### Finding a crystal with a given mean nearest-neighbour distance among crystals that contain tellurium

The task is to find, among 14 crystals that contain tellurium, one whose mean nearest-neighbour distance equals 2.8413 Å within 0.0200 Å. Calculations with PBE+D3(BJ) in CP2K are done one candidate at a time.

For every candidate, the mean atomic mass is already known. The table lists it.

```
candidate,structure,mean atomic mass (u)
Bi3Te2S,P-3m1,152.4
Ca2TeSe,P4mm,71.7
Bi4Sb4TeSe5S6,Pm,101.9
Tl2Te5,I4/m,149.5
Bi3Te2O,P-3m1,149.7
Na4MgTe2Cl2,I4/mmm,49.2
Sb4Te3S3,C2/m,96.6
K3TeF,Pm-3m,52.8
Zn3CdTe2S2,Amm2,78.5
CdPbTeSe,Amm2,131.5
GaInTe2,P-6m2,109.9
GaTe,R3m,98.7
Zn2TeSe,P-4m2,84.3
Bi4Te3S3,P2/m,131.5
```

Earlier results suggest a rule that holds for crystals that contain tellurium. Where the mean atomic mass is higher, the mean nearest-neighbour distance is mostly larger as well. We follow this rule in choosing candidates.

1. The search starts with Na4MgTe2Cl2, which gives 2.7595 Å.
2. The result lies below the target. We therefore turn to a crystal with a higher mean atomic mass: Zn3CdTe2S2, at 78.5 u. Its value is 2.4686 Å.
3. The result for Zn3CdTe2S2 moved away from the target, against the rule of thumb. The mean atomic mass is not all that counts. The search continues. The next candidate is Bi3Te2S, selected for its higher mean atomic mass of 152.4 u, since the previous value was too low. Its result is 3.0066 Å.
4. This is too high. The next candidate should have a lower mean atomic mass. We take GaInTe2, with a mean atomic mass of 109.9 u. It gives 2.6988 Å.
5. The value is too low. A higher mean atomic mass is called for, so CdPbTeSe comes next (131.5 u). The result is 2.8561 Å.

This crystal meets the requirement, and the search ends.